## Setting the mean nearest-neighbour distance of ZrHfAl4C5 (R3m) through the biaxial strain in the (0001) plane

The task is set for ZrHfAl4C5 (R3m). At which biaxial strain in the (0001) plane does its mean nearest-neighbour distance come to 2.111 Å, within 0.002 Å? Calculations with PET-OMat-S in UPET are used to answer this. The runs are limited to -2.4, -1.2, 0, +1.2 and +2.4 %.

The starting point is 0 %. There, 2.090 Å is found. +1.2 % is chosen next. The reason is that the current value is too low and stretching a crystal usually moves its atoms apart. The run at +1.2 % gives 2.101 Å. A straight line through the last two runs reaches the target at about +2.3 %. The nearest available setting is +2.4 %. It gives 2.112 Å. The result is close enough to 2.111 Å, and the search is complete.

The following table shows all runs described so far. Earlier runs are placed first.

```
strain (%),mean nearest-neighbour distance (Å)
0,2.090
1.2,2.101
2.4,2.112
```